Calculations with r2SCAN in the unnamed code are made for one candidate after another, to find which of 10 crystals that contain silicon has a maximum zone-centre phonon frequency without LO shift of 416 cm⁻¹ within 20 cm⁻¹.

From earlier calculations, the candidates have the following values of volume per atom.

| candidate | structure | volume per atom (Å³) |
|---|---|---|
| CdCuAgSiS4 | I-4 | 20.560 |
| Si3As4 | P6_3/m | 24.772 |
| HfSiC2 | P6_3mc | 13.124 |
| NbWSi3Ge | P4mm | 14.373 |
| Li2SiO3 | Cmc2_1 | 9.751 |
| MgSiO3 | Cmcm | 8.124 |
| ZnSiO3 | R-3 | 8.963 |
| Si4GeSn | P3m1 | 22.799 |
| Mg2SiSnO6 | R3 | 9.946 |
| Si4SnC5 | P3m1 | 11.413 |

Earlier results for crystals that contain silicon show that those with a larger volume per atom mostly have a lower maximum zone-centre phonon frequency without LO shift. This guides the choice of candidates.

The search begins with Li2SiO3. Its maximum zone-centre phonon frequency without LO shift is calculated as 1036 cm⁻¹. The result exceeds the target, so the search turns to a larger volume per atom. With Si3As4, whose volume per atom is 24.772 Å³, the value is 420 cm⁻¹. With the target at 416 cm⁻¹, this result is close enough, and the search concludes with this crystal.